# The share of As replaced by Sb that gives AlGaInAs3 (Pm) a chosen density

The task is to find a share of As replaced by Sb for AlGaInAs3 (Pm). At that share of As replaced by Sb, the density should be 5.00 g/cm³, within 0.01 g/cm³. Calculations with r2SCAN in VASP answer this. The settings at which a calculation may be performed are restricted to 0, 33.3, 66.7, 83.3 and 100 %.

Start at 100 %. The result is 5.13 g/cm³. The first value was too high. It came from a setting at the end of the range. Every other setting lies on the same side. We try 83.3 % and get 5.11 g/cm³. The direction was right. The step was too short. So 33.3 % is next, and it gives 5.00 g/cm³. The target is met within the tolerance. That ends the search after three runs.

Here are all the runs described above. They are listed in the order they were made.

| share replaced (%) | density (g/cm³) |
|---|---|
| 100 | 5.13 |
| 83.3 | 5.11 |
| 33.3 | 5.00 |